# Strain normal to the plane of HfTi3C2N2 (Pmmm) as a function of biaxial strain in the (001) plane

At what biaxial strain in the (001) plane is the strain normal to the plane of HfTi3C2N2 (Pmmm) equal to 0.53 %, within 0.06 %? PBEsol calculations in SIESTA 5.4.2 give the answer. Runs are possible only at the following settings: -1, -0.5, +0.5 and +1 %.

The search starts at +0.5 %, with a result of -0.28 %. The value so far is too low. Since a crystal that is stretched in a plane usually gets thinner across it, the next setting is -0.5 %. It gives 0.28 %. A linear estimate from the last two runs puts the target near -0.95 %. The closest setting, -1 %, gives 0.56 %. This meets the target of 0.53 % within the tolerance, and the search ends after three runs.